Runs with PBEsol in VASP 6.6.1 were used to locate the biaxial strain in the (001) plane at which the in-plane stress of NbVO4 (Pc) equals 5.350 GPa to within 0.600 GPa. Runs are restricted to the following settings: -1.6, -0.8, +0.8 and +1.6 %.

At -1.6 %, the first calculation gives -5.997 GPa. So far the value is too low. The next setting follows from the fact that more stretching needs more tensile stress, which points to +0.8 %. Its result is 2.887 GPa.

A linear estimate from the last two points puts the target near +1.47 %. The closest setting that can be run is +1.6 %, and it gives 5.507 GPa. With this result inside the tolerance, the search is complete after three runs.